Identifying which of the bismuth-doped crystals meets a set change in volume per atom

Among 11 bismuth-doped crystals, a crystal with a change in volume per atom of 2.836 %, within 0.100 %, was sought. Candidates were calculated one after another using PBEsol in VASP.

Earlier calculations had already given distance to the site's neighbours for every candidate. These values are listed below.

\begin{tabular}{lrrr}
\hline
candidate & crystal structure & defect & mean distance to neighbours (Å) \\
\hline
ZnSe & wurtzite & Bi-doped, +0.75\% biaxial strain in the (0001) plane, cell of 36 atoms & 2.63 \\
Cd3Te2Se & P3m1 & Bi-doped, cell of 36 atoms & 2.82 \\
MgGa2GeN4 & Pmm2 & Bi-doped, +2\% biaxial strain in the (001) plane, cell of 32 atoms & 2.20 \\
Zn3CdSeS3 & Pm & Bi-doped, +1\% biaxial strain in the (001) plane, cell of 32 atoms & 2.65 \\
HgTe & zinc blende & Bi-doped, cell of 32 atoms & 3.03 \\
HfNbCN & R3m & Bi-doped, cell of 28 atoms & 2.38 \\
MgZn2Cd3Te6 & P3m1 & Bi-doped, cell of 36 atoms & 2.81 \\
MgSc2Se4 & I4\_1/amd & Bi-doped, cell of 28 atoms & 2.75 \\
Ta3WN4 & P-6m2 & Bi-doped, cell of 32 atoms & 2.43 \\
ZrTiH4 & C2/m & Bi-doped, cell of 24 atoms & 2.58 \\
LiMgSb & half-Heusler & Bi-doped, cell of 24 atoms & 2.77 \\
\hline
\end{tabular}

Candidates were picked using a trend seen in earlier results for bismuth-doped crystals, where those with a larger distance to the site's neighbours mostly showed a smaller change in volume per atom.

1. For the first candidate, Bi-doped Zn3CdSeS3, the calculated change in volume per atom was 1.493 %.
2. To bring the value up toward the target, Bi-doped Ta3WN4 was taken next for its smaller distance to the site's neighbours of 2.43 Å. The result was 2.926 %.

Its result lay close enough to the target of 2.836 %, so this was the crystal that was looked for.